Calculations with r2SCAN in VASP 6.6.1 determine the biaxial strain in the (0001) plane at which NbWSiC (R3m) has a density of 9.409 g/cm³, to within 0.010 g/cm³. Runs are available only at 0, +1.2, +2.4 and +3.6 %.

The search begins at +2.4 %, with a result of 9.488 g/cm³.

Current result: too high. Because stretching a crystal usually lowers its density, the search moves to +3.6 %. Result: 9.402 g/cm³.

The target was 9.409 g/cm³. This result is within tolerance, and the search stops here.